**Which strain along [001] under uniaxial stress gives SiGe3 (P-4m2) the wanted band gap**

This search sought the strain along [001] under uniaxial stress giving SiGe3 (P-4m2) a band gap of 0.432 eV, within 0.020 eV. All runs used r2SCAN with VASP. Runs were possible only at 0, +1.5, +3 and +4.5 %.

The search started at 0 %, which gave 0.547 eV.

An initial value above the target, obtained at the limit of the range, left settings on only one side to try. Next was +3 %: 0.334 eV.

From a straight line through the last two points, the target lay at about +1.6 %. A run at the nearest available setting, +1.5 %, returned 0.445 eV.

This was within the tolerance, and the search for 0.432 eV ended after three runs.